# Search among crystals that contain germanium for a target effective electron mass

For 9 crystals that contain germanium, the question is which one has an effective electron mass of 0.208 mₑ within 0.020 mₑ. Runs use rVV10 with VASP 6.6.1, one crystal at a time. The following values of band gap come from earlier calculations on the candidates.

```json
[
  {"candidate": "Ge4SnTe4S", "structure": "R3m", "band gap (eV)": 0.627},
  {"candidate": "Ge2BrN", "structure": "Pmn2_1", "band gap (eV)": 0.962},
  {"candidate": "MgGe2SnO4", "structure": "Amm2", "band gap (eV)": 1.246},
  {"candidate": "Ge4Sn2Pb2SeS7", "structure": "Cm", "band gap (eV)": 0.962},
  {"candidate": "MgGeSn2O4", "structure": "Pm", "band gap (eV)": 1.005},
  {"candidate": "CaMoGeO6", "structure": "P312", "band gap (eV)": 1.736},
  {"candidate": "MgHfGe2O5", "structure": "P3m1", "band gap (eV)": 0.751},
  {"candidate": "GeBiSb3S7", "structure": "P3m1", "band gap (eV)": 0.433},
  {"candidate": "GeBi2Sb2S7", "structure": "P3m1", "band gap (eV)": 0.457}
]
```

Among crystals that contain germanium, a larger band gap has mostly gone with a larger effective electron mass in earlier results. The choice of the next candidate relies on this, within crystals that contain germanium only.

Ge4Sn2Pb2SeS7 comes first and gives 0.336 mₑ.

Above target, so a smaller band gap is needed. MgHfGe2O5, at 0.751 eV, gives 0.661 mₑ.

The result for MgHfGe2O5 moved away from the target, against the rule of thumb, so the band gap is not all that counts. The search continues. The next candidate, GeBiSb3S7, has a smaller band gap of 0.433 eV and gives 0.211 mₑ.

The search stops here, since this crystal meets the target. Total: three runs.